The question was which of these 13 crystals that contain nitrogen has a band gap of 2.891 eV, give or take 0.100 eV. I ran the candidates one by one with PBE+D3(BJ) in VASP 6.6.1. Before these runs, the structures were relaxed with a different method, PBE. Each candidate's mean atomic mass was already available:

```
candidate   structure  mean atomic mass (u)
Ca2N             R-3m                  31.4
AlN          P6_3/mmc                  20.5
Ge2N2O           Imm2                  37.9
AlGaPN            R3m                  35.4
AlGaPN             Pm                  35.4
Al2Ga3N5        I-4m2                  33.3
GaN          wurtzite                  41.9
B5P3N2           Imm2                  17.5
GaAlN2             Cm                  31.2
AlNO4          P3_221                  17.5
Al2Ga2As3N        R3m                  54.0
Au4BrN3Cl2         C2                  98.1
In8P3N5          P3m1                  67.6
```

For crystals that contain nitrogen, earlier results show a clear trend. A higher mean atomic mass usually means a smaller band gap. So I picked candidates with that in mind. First up was AlNO4. The result was 5.274 eV. The value was too high, so the next candidate needed a higher mean atomic mass. Al2Ga2As3N has 54.0 u. Its result was 0.000 eV. From the last two results, a linear estimate suggests a mean atomic mass of about 34.0 u. So I ran Al2Ga3N5, whose mean atomic mass of 33.3 u is closest. That gave 2.289 eV. A straight line through the last two results puts the target at a mean atomic mass of about 27.9 u. Of those left, GaAlN2 comes nearest, at 31.2 u. It gave 2.754 eV. That falls short. A crystal with a lower mean atomic mass should help, so I ran AlN, whose mean atomic mass is 20.5 u. It gave 3.223 eV. I stopped the search after five runs. We were aiming at 2.891 eV, and the crystal did not turn up. From the results and the search rule, its mean atomic mass should be between 20.5 u and 31.2 u. There is no untried candidate in that range. The nearest result was for GaAlN2, at 2.754 eV.